13 crystals that contain molybdenum are candidates. Target formation energy: -2.4726 eV/atom, within 0.1000 eV/atom. Each is calculated in turn with RPBE in SIESTA.

Mean atomic mass is known for all candidates and listed here:

```
candidate  structure  mean atomic mass (u)
CsScWMoO8       P3m1                  48.8
NbWMo2          Imm2                 117.2
Co3Ni3WMo       P3m1                  79.1
ReW2Mo          Ama2                 162.5
WMo3O8          Cmmm                  50.0
YMoSi         P4/nmm                  71.0
ReMo3          Pm-3n                 118.5
CsScMo2O8      P-3m1                  41.5
W2MoO9         P-3m1                  50.6
NbMo7           C2/m                  95.6
NbWMo           I4mm                 124.2
TiMoSi         P-62m                  57.3
KAgMo2C2       P-6m2                  60.5
```

Earlier results for crystals that contain molybdenum show that those with a higher mean atomic mass mostly have a higher formation energy. This guides the choice. Start with YMoSi. Its formation energy is -0.5299 eV/atom. This is too high, so a crystal with a lower mean atomic mass is taken next: CsScMo2O8, whose mean atomic mass is 41.5 u. It gives -2.4261 eV/atom. That meets the target. The search ends with this crystal after two runs.